Among 9 crystals that contain antimony, one with a density of 4.8 g/cm³, within 0.2 g/cm³, was sought. Candidates were calculated one after another with PET-OMat-S in UPET 0.3.1. The mean atomic mass of each candidate was already known and is listed below.

| candidate | structure | mean atomic mass (u) |
|---|---|---|
| GaIn2SbN2 | Imm2 | 74.86 |
| NiPdBiSb | P3m1 | 123.96 |
| Ga3SbAs2 | Imm2 | 80.13 |
| In4SbAs3 | Amm2 | 100.73 |
| Al2In3Sb4As | R3m | 96.04 |
| Ga4SbAs2P | Cm | 72.68 |
| Zr4Co4Bi3Sb | P-43m | 112.44 |
| Li2VSbO6 | P4/m | 28.26 |
| GaSb | rock salt | 95.74 |

Among crystals that contain antimony, a higher mean atomic mass had mostly gone with a higher density in earlier results. The search used this as a guide, within crystals that contain antimony only.

The search began with NiPdBiSb, which gave 10.1 g/cm³. Above target, so the search moved to a lower mean atomic mass: Ga4SbAs2P (72.68 u) gave 4.9 g/cm³. This crystal met the target, so the search stopped here.